## Crystals that contain selenium: matching a target band gap

Target: a band gap of 2.19 eV, within 0.10 eV. The candidates are 13 crystals that contain selenium. Their band gap is calculated one by one with PBE+D3 in VASP. The crystal structures were relaxed beforehand with PBE.

Known values of the mean atomic mass for the candidates are these.

| candidate | structure | mean atomic mass (u) |
|---|---|---|
| MgSeO4 | Cmcm | 27.9 |
| Zn2SeS | P-4m2 | 60.4 |
| SrCaCu2Se4 | P4/mmm | 71.3 |
| TeSe2 | C2 | 95.2 |
| Na7LiSe4 | P-43m | 40.3 |
| Zn5Se2S3 | Cm | 58.1 |
| LiIn2CuSe4 | I-4 | 77.0 |
| Te2Se | C2 | 111.4 |
| BaPSe3 | P2_1/c | 81.0 |
| MgCdSe2 | P3m1 | 73.7 |
| TeSe5 | P1 | 87.1 |
| SnSe2 | P6_222 | 92.2 |
| Li2Se | antifluorite | 31.0 |

The candidates are crystals that contain selenium. For such crystals that contain selenium, earlier results link a higher mean atomic mass with a smaller band gap in most cases. The choice relies on this link.

A first calculation for LiIn2CuSe4 gives 0.41 eV. Too low. The next pick is Li2Se, whose mean atomic mass is lower, at 31.0 u. The result is 2.98 eV. A straight line through the last two results puts the target at a mean atomic mass of about 45.1 u. Of the remaining candidates, Na7LiSe4 comes nearest, at 40.3 u. It gives 2.10 eV. This crystal is the one sought. The search ends.